The question here is at which pressure the maximum zone-centre phonon frequency without LO shift of Ba2HfO4 (I4/mmm) reaches 553 cm⁻¹, to within 7 cm⁻¹. We answer it with MACE-MPA-0 calculations in MACE. Runs were not possible at arbitrary settings. We could use 0, 4, 8 and 12 GPa and no others.

To start, we try 0 GPa, which gives 522 cm⁻¹. We started at the edge of the range of settings. That result was too low, which left only the settings on one side as candidates. Of these, 4 GPa came next, with a result of 537 cm⁻¹. A linear estimate from the last two runs puts the target at roughly 8.3 GPa. The nearest setting available is 8 GPa, and the run there yields 574 cm⁻¹. Here the search stops without success. Settings 4 GPa and 8 GPa sit next to each other, and their results fall on either side of 553 cm⁻¹, but neither is close enough. The nearer one is 4 GPa, which gave 537 cm⁻¹. Drawing a straight line between the two results puts the target at roughly 5.7 GPa.